Identifying, among crystals of space group Cm, a crystal with a specified band gap

The search covers 11 crystals of space group Cm, of which one with a band gap of 1.161 eV, to within 0.050 eV, is required. Each candidate is calculated individually with PBE+D3 in GPAW. Prior to these calculations, all structures were relaxed with PBE+D3(BJ). For each candidate, the mean atomic mass is already available and is listed below.

```
candidate    mean atomic mass (u)
MgSnO2                      43.75
In6Se5S                     92.99
Al6Se5S                     49.07
CdSnO2                      65.78
Ga3TlGe4Te4                101.21
Ga6Se5S                     70.44
In4Se3S                     91.03
Ga3InSe4                    79.98
InSb3Te5Se                 119.71
BiSbTe2S                   123.60
Al2SbBr                     63.91
```

In earlier results for crystals of space group Cm, the mean atomic mass and the band gap mostly move in opposite directions, those with a higher mean atomic mass having a smaller band gap. This serves as a guide to the choice. The first candidate is MgSnO2, for which the band gap comes out as 2.408 eV. This result is too high, so a crystal with a higher mean atomic mass is taken next: In4Se3S, with a mean atomic mass of 91.03 u. It gives 0.428 eV. A straight line through the last two results places the target at a mean atomic mass of about 73.53 u. Of the remaining candidates, Ga6Se5S comes closest, with 70.44 u, and gives 0.875 eV. Drawing a straight line through the two most recent results, the target corresponds to a mean atomic mass of approximately 57.27 u. The closest remaining candidate is Al2SbBr, at 63.91 u, which gives 0.394 eV. Against the expected tendency, Al2SbBr lies further from the target than before. The mean atomic mass evidently does not determine the outcome on its own, and the search proceeds. To raise the result, the search moves to a lower mean atomic mass, selecting Al6Se5S (49.07 u). The value obtained is 1.194 eV. The result matches the target of 1.161 eV, so this crystal is the one sought.